I ask at which biaxial strain in the (11-20) plane the volume per atom of SiC (P6_3mc) reaches 10.775 Å³, within 0.040 Å³, and answer it with PBEsol calculations in SIESTA. The available settings are limited to 0, +1, +2 and +3 %. No other settings can be run.

Beginning with 0 %, I get 10.485 Å³. Because stretching a crystal usually gives it more volume, a value that is too low tells me which side to search. I choose +2 % and obtain 10.843 Å³.

Since 0 % and +2 % bracket the target, I try +1 %, which lies between them, and get 10.661 Å³. The target of 10.775 Å³ lies between the results for +1 % and +2 %, which are neighbouring settings, but neither result is within the tolerance. The closest is +2 %, with 10.843 Å³. A straight line between the two results reaches the target at about +1.6 %.